## Finding the thickness of a film with (001) faces that gives ZnO (rock salt) a chosen band gap

The task: find the thickness of a film with (001) faces at which ZnO (rock salt) has a band gap of 2.58 eV, within 0.01 eV. We calculate with HSE06@PBE in GPAW. All structures here are relaxed beforehand with PBEsol. The answer has to come from a fixed set of settings, because runs are possible only at 4.3, 8.5, 12.8 and 17.1 Å.

At 4.3 Å, our first run yields 2.50 eV.

Our first choice is the setting at one end of the range, and the result is too low. Only one side is left to search. We continue with 12.8 Å, which gives 2.55 eV.

The last step goes the right way but not far enough, so we move on to 17.1 Å. It gives 2.58 eV.

This result meets the target within the tolerance, and the search ends.